I ask which of 13 crystals of space group Cmm2 has a maximum zone-centre phonon frequency without LO shift of 343.82 cm⁻¹, within 30.00 cm⁻¹, and calculate the maximum zone-centre phonon frequency without LO shift for one candidate at a time with PBEsol in the unnamed code.

From earlier calculations, the candidates have the volumes per atom shown here.

```
candidate     volume per atom (Å³)
HfSiGe2O8                     9.80
Nb2VWO8                      11.05
SiGeSn2O8                    10.32
Ta2MoO8                      13.77
Ba3Ti2SnO9                   13.14
HfTiSiGe                     16.24
SiGe2PbO8                    10.08
V2MoO8                       12.93
TaAgW2                       16.35
Mg3Zn2Hg3Se8                 26.10
Nb2MoO8                      13.89
TaNbMo2                      16.36
SiGePb2O8                    11.15
```

For crystals of space group Cmm2, earlier results show that a lower maximum zone-centre phonon frequency without LO shift mostly comes with a larger volume per atom. This guides my choice among the candidates. For Nb2VWO8, the first candidate, the result is 735.99 cm⁻¹. The value exceeds the target. Next comes TaNbMo2, with a larger volume per atom of 16.36 Å³, and it gives 244.65 cm⁻¹. A straight line through the last two results puts the target at a volume per atom of about 15.29 Å³. Of the candidates left, HfTiSiGe comes nearest with 16.24 Å³, and it gives 351.22 cm⁻¹. This run settles the question. HfTiSiGe has a value of 351.22 cm⁻¹.